The question is at which biaxial strain in the (001) plane the volume per atom of LiInIr4O8 (F-43m) comes to 12.461 Å³, within 0.020 Å³. It was answered by calculations with PBE using SIESTA. No settings other than -2, -1, 0, +1 and +2 % can be used in the calculations.

The calculation at 0 %, the first of the series, gave 12.668 Å³. Because stretching a crystal usually gives it more volume, a value that is too high indicates on which side the next setting should lie. Accordingly, −1 % was tried, with a result of 12.571 Å³. According to a straight line through the two latest results, the target lies at about −2.1 %. At −2 %, the nearest possible setting, 12.470 Å³ was obtained. This lies within the tolerance, and the search was ended after three runs.

A complete list of the runs, arranged in order of execution, is given in the following table.

```
strain (%)  volume per atom (Å³)
0                         12.668
−1                        12.571
−2                        12.470
```